Using PET-OMat-S in UPET, the longitudinal speed of sound of 15 crystals of space group Im-3m is calculated one candidate at a time until one lies within 0.09 km/s of 5.61 km/s.

The table below gives the known mean atomic mass of every candidate.

```
candidate     mean atomic mass (u)
Ti4Ni7Ge6                       61
AlNi4Ge3                        60
Ti4Co3Ni                        53
Ti4Pd7Ge6                       81
Al3GaCo4                        48
La4AlFe3O12                     47
Al4CoNi3                        43
Al4RhIr3                        98
Al3Ni4Ge                        49
La4Al3FeO12                     44
Al4NiRu3                        59
Al4Ni3Ru                        48
Cs4CdPb3Br12                   111
Ti4FeCo3                        53
Ga4Fe                           67
```

The choice is guided by earlier results for crystals of space group Im-3m, in which a higher mean atomic mass mostly coincides with a lower longitudinal speed of sound.

The first candidate is Ti4Pd7Ge6, with a longitudinal speed of sound of 4.78 km/s.

Below the target, the search moves to a lower mean atomic mass and takes Ti4Ni7Ge6 (61 u). This gives 5.55 km/s.

Ti4Ni7Ge6 meets the target with 5.55 km/s, after two runs.